The minimum direct gap of CsGeCl3 (R3m) is to be brought to 3.78 eV, within 0.01 eV, by choosing the strain along [1-100] under uniaxial stress. G0W0@LDA calculations in ABINIT are used. Before the calculations, all structures were relaxed with PBE. The possible settings are -0.75, 0, +0.75 and +1.5 %. Values between them were not calculated.

The search starts at +0.75 %. This gives 3.74 eV. This lies below the target. To find the direction, a run at −0.75 % follows. It yields 3.67 eV. The last two runs define a straight line. It meets the target at about +1.61 %. The next run is at +1.5 %, the nearest setting. The result is 3.77 eV. This is within the tolerance, and the search ended.